The aim is to find the pressure that gives Ni3Sn2S2 (R-3m) a density of 7.30 g/cm³, to within 0.03 g/cm³. We run calculations with PBEsol in the unnamed code to find it. Only the following settings are possible for the runs: -2, -1, 0, 0.3, 0.7, 1.5, 3, 5, 7.5 and 10 GPa.

The first run is at 0 GPa. It gives 7.17 g/cm³. The value so far is too low. We know that pressure raises the density. So the next run used 5 GPa. It gave 7.54 g/cm³.

The last two runs give a linear estimate of about 1.76 GPa. The nearest available setting is 1.5 GPa. It gives 7.29 g/cm³. This is within the tolerance of the target, so the search ends.